This memo records a search for the strain along [001] under uniaxial stress at which C (diamond) reaches a volume per atom of 5.71 Å³, give or take 0.01 Å³. All runs use PBE in CP2K. Only the following settings can be run: -0.8, 0, +0.8 and +1.6 %.

At -0.8 % the result is 5.68 Å³. It is known that stretching a crystal usually gives it more volume. The value I have is too low, so I stepped to 0 % on the appropriate side and obtained 5.71 Å³. This value is acceptable, and I stopped the search.